Among 10 crystals of space group P4/mmm, we look for a density of 3.0 g/cm³ within 0.4 g/cm³, calculating one candidate after another with PBE in CP2K 2026.2. The following table gives the known mean atomic mass for all candidates.

```
candidate	mean atomic mass (u)
Zr2HfPb3O9	75.10
LaLuTi2O6	50.56
ZnPt	130.23
Ca2TaInO6	47.19
CdSnSeS	85.54
CdHgO2	86.25
CuPt	129.31
NbCu	78.23
Li2InPb	83.97
TiAl3	32.20
```

The choice is guided by earlier results for crystals of space group P4/mmm: where the mean atomic mass is higher, the density is mostly higher as well.

Starting with Zr2HfPb3O9, we obtain 8.5 g/cm³.

This is too high, so the next candidate has a lower mean atomic mass: TiAl3, with 32.20 u. It gives 3.2 g/cm³.

This is within the tolerance, so this crystal is the one sought.